# Adjustment of the density of In2O3 (R-3c) by strain along [0001] under uniaxial stress

This entry records the search for the strain along [0001] under uniaxial stress at which the density of In2O3 (R-3c) reaches 6.993 g/cm³, within 0.010 g/cm³. Each run is a PET-OMat-S calculation performed in UPET 0.3.1. Calculations are available only at the following settings: -3, -1.5, 0, +1.5 and +3 %.

The search begins at 0 %, where the result is 6.942 g/cm³. So far the result is too low. It is known that stretching a crystal usually lowers its density. The search therefore moves to -1.5 %, which yields 6.993 g/cm³. The deviation from the target is within the tolerance, and the search stops here.